A hunt through crystals of two elements for a given Fermi velocity

The task: find, among 12 crystals of two elements, a crystal whose Fermi velocity comes within 0.300 ×10⁵ m/s of 6.830 ×10⁵ m/s. VASP 6.6.1 computes one candidate after the other with PBE. The table below shows the volume per atom of every candidate, taken from earlier calculations.

| candidate | structure | volume per atom (Å³) |
|---|---|---|
| CrP | zinc blende | 18.58 |
| NaAg2 | P6/mmm | 20.44 |
| FeSi | rock salt | 13.07 |
| CoPt | C2/m | 13.50 |
| Al3Cu | P4/mmm | 15.08 |
| Ru2P | antifluorite | 14.20 |
| FeNi | R-3m | 11.34 |
| CoRh | WC type | 12.83 |
| Mg2Bi | antifluorite | 30.27 |
| PdIr2 | I4/mmm | 14.79 |
| IrRu | P4/mmm | 14.08 |
| PdBi | CsCl type | 21.68 |

Among crystals of two elements, a larger volume per atom mostly goes with a higher Fermi velocity, according to earlier results. The search uses this to pick its next candidate.

First up is PdBi, yielding 9.932 ×10⁵ m/s. Since the value lies above the target, we choose Al3Cu for its smaller volume per atom, 15.08 Å³. Its result is 11.105 ×10⁵ m/s. Al3Cu goes the wrong way, which shows that the volume per atom alone does not decide the outcome. We carry on. To bring the value down, we try CoRh, with a volume per atom of 12.83 Å³, which is smaller. It returns 3.548 ×10⁵ m/s. A linear estimate places the target at a volume per atom of about 13.81 Å³. The candidate nearest to that is IrRu, at 14.08 Å³, and it gives 6.655 ×10⁵ m/s. With that, the search finds its crystal and ends.